## Searching crystals of two elements for a wanted effective hole mass

Among 9 crystals of two elements, we look for one that reaches an effective hole mass of 0.31 mₑ, within 0.02 mₑ, calculating each candidate with PW91 in PySCF 2.15.1. PBEsol provides the relaxed crystal structures that these calculations start from. The following table collects the minimum direct gap of the candidates, as earlier calculations give it.

```
candidate     structure  minimum direct gap (eV)
TlCl          CsCl type                      1.9
Na2Se      antifluorite                      2.1
GaP         zinc blende                      1.8
AlAs           wurtzite                      1.8
SiC         zinc blende                      4.8
Na2Te      antifluorite                      2.0
Ge3C5             P-43m                      1.8
TlBr          CsCl type                      1.6
InP         zinc blende                      0.6
```

Earlier results for crystals of two elements show that those with a larger minimum direct gap mostly have a larger effective hole mass, and this guides the choice of the next candidate.

For Na2Te, the first candidate, the calculated effective hole mass is 0.60 mₑ. Since the value is too high, we choose InP, with a smaller minimum direct gap of 0.6 eV. The calculation gives 0.12 mₑ. A linear estimate from the last two results points to a minimum direct gap near 1.2 eV. The closest remaining candidate is TlBr (1.6 eV), which yields 0.31 mₑ. With this result, the search has found the crystal it needs.